Pressure as a means of setting the lattice parameter b of TiWO5 (Pmn2_1)

This page records a search for the pressure that brings the lattice parameter b of TiWO5 (Pmn2_1) to 3.75 Å (tolerance 0.01 Å), using PBEsol as implemented in the unnamed code. The available settings are limited to 0, 5, 10 and 15 GPa.

A first calculation at 0 GPa gives a value of 3.86 Å. The result up to this point is too high. Given that pressure usually shortens the lattice parameters, the setting 5 GPa is taken next, and it gives 3.81 Å.

According to a straight line through the last two values, the target should be met at roughly 11.0 GPa. The run at 10 GPa, the nearest setting available, gives 3.78 Å. From a linear estimate based on the last two runs, about 15.0 GPa is expected to give the target. The calculation is therefore run at 15 GPa and returns 3.75 Å. This agrees with the target of 3.75 Å within the tolerance, and the search ends after four runs.